Tuning the in-plane stress of CdZnS2 (P-4m2) by means of the biaxial strain in the (001) plane

For CdZnS2 (P-4m2), we look for the biaxial strain in the (001) plane giving an in-plane stress of -1.270 GPa, accepting results within 0.200 GPa. The calculations use PBE+D3(BJ) in SIESTA 5.4.2. Calculations can be carried out only at -2.4, -1.2, +1.2 and +2.4 %, so any answer is restricted to these settings.

We start at -2.4 %, which gives -1.617 GPa. Because more stretching needs more tensile stress and the current value is too low, the workflow selects +1.2 % as the next setting. It returns 0.689 GPa. The target lies between the results at -2.4 % and +1.2 %, so the next run is at -1.2 %, between the two. It gives -0.725 GPa. As the neighbouring settings -2.4 % and -1.2 % bracket -1.270 GPa but both miss the tolerance, the search closes without a result. The nearest value is -1.617 GPa, obtained at -2.4 %, and a straight line between the two results meets the target at approximately -1.9 %.